At which pressure does the c-axis phonon-limited resistivity at 300 K of Zr (hcp) come to 40.0 μΩ cm, within 0.2 μΩ cm? I answered this with calculations using PBEsol in the unnamed plane-wave code. Only 0, 2, 4 and 6 GPa can be used as settings.

At 0 GPa, the first calculation yields 44.0 μΩ cm. First run: an extreme setting, and the value is too high. There is nothing further out in that direction, so the search moves the other way. 4 GPa gives 41.7 μΩ cm. A linear estimate from the last two points gives about 7.0 GPa, so I chose the nearest available setting, 6 GPa. This yields 39.9 μΩ cm. This is within the tolerance of the target, so I stopped the search here.